Calculations with PET-OMat-S+D3(BJ) in UPET, one candidate at a time, are to find which of 15 crystals of space group P-3m1 that contain selenium has a maximum zone-centre phonon frequency without LO shift of 287 cm⁻¹ within 7 cm⁻¹.

Already known for each candidate is the mean atomic mass, listed as follows.

| candidate | mean atomic mass (u) |
|---|---|
| In2Se2S | 84 |
| Sc2SeS2 | 47 |
| ZrSn3Se8 | 90 |
| Bi2SeS2 | 112 |
| Bi3Te2Se | 160 |
| Ga2TeSe | 87 |
| ZrHfSe4 | 98 |
| ZrSnSe2S2 | 72 |
| GeSn3Se6S2 | 81 |
| Lu2SeS2 | 99 |
| Hf5Se2S8 | 87 |
| Mg2In2Te2Se3 | 86 |
| Bi3TeSe2 | 152 |
| GaInSe2 | 86 |
| Zr3HfSe8 | 90 |

For crystals of space group P-3m1 that contain selenium, earlier results show that a higher mean atomic mass mostly goes with a lower maximum zone-centre phonon frequency without LO shift, and this guides the choice.

First, ZrHfSe4 is calculated, giving 266 cm⁻¹. Since the result is too low, ZrSn3Se8 is taken next, with its lower mean atomic mass of 90 u. It gives 244 cm⁻¹. Against expectation from the mean atomic mass, the result for ZrSn3Se8 lies further from the target. Further candidates follow. Since the result is too low, ZrSnSe2S2 is taken next, with its lower mean atomic mass of 72 u. It gives 338 cm⁻¹. A linear estimate from the last two results places the target near a mean atomic mass of 82 u. The closest remaining candidate is GeSn3Se6S2 (81 u), which gives 327 cm⁻¹. Since the result lies above the target, the next candidate should have a higher mean atomic mass. The choice is Ga2TeSe (87 u), giving 286 cm⁻¹. This is the crystal in question, and no further candidates need be examined.